The search covers 12 crystals that contain selenium and looks for a minimum direct gap of 1.724 eV ± 0.070 eV. Each candidate gets its own HSE03 calculation in the unnamed plane-wave code. The crystal structures come from an earlier relaxation with PBE.

For every candidate, the mean atomic mass is known in advance:

| candidate | mean atomic mass (u) |
|---|---|
| CdSe (wurtzite) | 96 |
| TiSe2O6 (P2_1/c) | 34 |
| Pb6Te2SeS3 (C2/m) | 139 |
| Mg3HgSeS3 (P3m1) | 56 |
| Li2CdGeSe4 (I-42m) | 64 |
| Pb6TeSe4S (P-6m2) | 143 |
| Mg6TeSe4S (P3m1) | 52 |
| CdCu2GeSe4 (I-42m) | 79 |
| CdAg2GeSe4 (I-42m) | 90 |
| BaZnSeO (Pm) | 74 |
| Cd6TeSe4S (P3m1) | 96 |
| Zn6TeSe4S (P3m1) | 72 |

In crystals that contain selenium, a higher mean atomic mass usually comes with a smaller minimum direct gap, according to earlier results. The search relies on this.

The search begins with TiSe2O6, whose minimum direct gap is 3.803 eV. Since the value is too high, we choose CdSe, whose mean atomic mass is higher at 96 u. Its result is 1.316 eV. By a straight line through the last two results, the target lies near a mean atomic mass of 86 u. Closest among those left is CdAg2GeSe4 with 90 u, and it gives 0.546 eV. Contrary to the guide, the result for CdAg2GeSe4 drifts from the target. The mean atomic mass is only part of the picture. Since the value is too low, we choose Mg3HgSeS3, whose mean atomic mass is lower at 56 u. Its result is 1.967 eV. The last two results, joined by a straight line, call for a mean atomic mass near 62 u. Among the candidates left, Li2CdGeSe4 at 64 u comes nearest and gives 2.064 eV. The rule of thumb fails for Li2CdGeSe4, whose result lies further from the target. Other factors than the mean atomic mass matter too. Since the value is too high, we choose BaZnSeO, whose mean atomic mass is higher at 74 u. Its result is 1.739 eV. This crystal meets the target of 1.724 eV. The search ends after six runs.